The question was at which biaxial strain in the (001) plane the density of RuSb2 (Pnnm) would be 8.389 g/cm³, with a tolerance of 0.020 g/cm³. It was answered by runs with rev-vdW-DF2 in CP2K 2026.2. The available settings were limited to -2, -1, 0, +1 and +2 %, and no runs were made at other values.

At 0 %, the starting point, the result was 8.526 g/cm³. The value so far was too high. Since stretching a crystal usually lowers its density, the next run used +2 %, which gave 8.276 g/cm³. The straight line through the two most recent results crossed the target near +1.1 %. At +1 %, the nearest available setting, the result was 8.401 g/cm³. This lay within the tolerance, and no further settings were tried.